## Exercise: adjusting the share of Y replaced by Sr to set the maximum lasting d-shell moment of YCo2 (cubic Laves)

For YCo2 (cubic Laves), which share of Y replaced by Sr gives a maximum lasting d-shell moment of 0.383 μB, to within 0.004 μB? Calculations with PBEsol+DMFT, run in w2dynamics, will tell us. The crystal structures had been relaxed with PBEsol before these calculations were carried out. The DMFT results are for the paramagnetic state at 600 K. Calculations are possible at 0, 6.25, 12.5 and 25 %, but not at any setting in between.

At 25 %, the first calculation gives 0.443 μB. At the extreme setting the value is too high. With no setting further out to try, the search has to continue on the opposite side, and 6.25 % is the next candidate. Its result is 0.371 μB. The target lies between the results at 6.25 % and 25 %, so the next run is at 12.5 %, between the two. It gives 0.382 μB. The target of 0.383 μB is met within the tolerance, and the search ends here.